Here we search 11 crystals that contain antimony for a mean nearest-neighbour distance of 2.7268 Å, allowing 0.0200 Å either way. Every calculation is a PBE+D3 run in VASP 6.6.1, made for one candidate before moving on. The mean atomic mass of each candidate is already known and is given in the table below.

<table>
<tr><th>candidate</th><th>mean atomic mass (u)</th></tr>
<tr><td>Bi3Sb (Pm)</td><td>187</td></tr>
<tr><td>SbO2 (fluorite)</td><td>51</td></tr>
<tr><td>SbI3Cl8 (P-1)</td><td>66</td></tr>
<tr><td>AlIn2SbAs2 (Imm2)</td><td>88</td></tr>
<tr><td>Al3SbAs2 (I-4m2)</td><td>59</td></tr>
<tr><td>LiSbSe2 (R-3m)</td><td>72</td></tr>
<tr><td>K3SbS4 (Cmc2_1)</td><td>46</td></tr>
<tr><td>AlIn2SbP2 (Imm2)</td><td>73</td></tr>
<tr><td>Ga3InSbAs3 (Cm)</td><td>84</td></tr>
<tr><td>BiSb3Te2Se4 (Pm)</td><td>115</td></tr>
<tr><td>GaSb (zinc blende)</td><td>96</td></tr>
</table>

In earlier results for crystals that contain antimony, those with a higher mean atomic mass have mostly had a larger mean nearest-neighbour distance, so we choose candidates with this in mind.

Starting with SbI3Cl8, the calculation gives 2.4476 Å. The target has not been reached, and so the next choice is BiSb3Te2Se4, with a higher mean atomic mass (115 u). This gives 2.8613 Å. A linear estimate from the last two results points to a mean atomic mass of roughly 99 u. Among those not yet tried, GaSb lies nearest with 96 u, and we obtain 2.6722 Å. Taking the results so far together with the rule that has guided the search, the crystal we are looking for should have a mean atomic mass between 96 u and 115 u. None of the candidates not yet tried falls within that range, so the search ends here. The closest result was that of GaSb, at 2.6722 Å.